Among 12 films with (111) faces, a crystal is sought whose density of states near the Fermi level is 1.852 states/eV per atom ± 0.040 states/eV per atom. Candidates are calculated one by one with PBEsol in GPAW 26.7.0.

The table lists the mean nearest-neighbour distance of each candidate as obtained in earlier calculations.

```
candidate       crystal structure                     film  mean nearest-neighbour distance (Å)
Ni(111)                       fcc                    6.0 Å                                 2.43
Al2Au(111)           antifluorite                   17.3 Å                                 2.59
Al3Rh(111)             Cu3Au type                    6.7 Å                                 2.66
AuPd2(111)                      –  13 Å, Au at the surface                                 2.74
Cd(111)                       fcc                   17.7 Å                                 3.07
Fe3Ge(111)                      –   8 Å, Fe at the surface                                 2.50
Ta(111)                       bcc                    7.6 Å                                 2.69
Co(111)                       fcc                   18.0 Å                                 2.43
Ti2Al3Rh3(111)                  –   9 Å, Rh at the surface                                 2.56
MgPd3(111)             Cu3Au type                    9.0 Å                                 2.74
LaPd3(111)             Cu3Au type                    9.6 Å                                 2.85
Fe3W(111)              Cu3Au type                    6.2 Å                                 2.50
```

In earlier results for films with (111) faces, the density of states near the Fermi level mostly falls as the mean nearest-neighbour distance rises: a larger mean nearest-neighbour distance goes with a lower density of states near the Fermi level. The candidates are chosen accordingly.

Calculation begins with Fe3W(111), which gives 1.285 states/eV per atom.

The value is below the target, which calls for a smaller mean nearest-neighbour distance. Ni(111), at 2.43 Å, gives 1.858 states/eV per atom.

The tolerance is met, and this crystal is the one looked for. The search took two runs.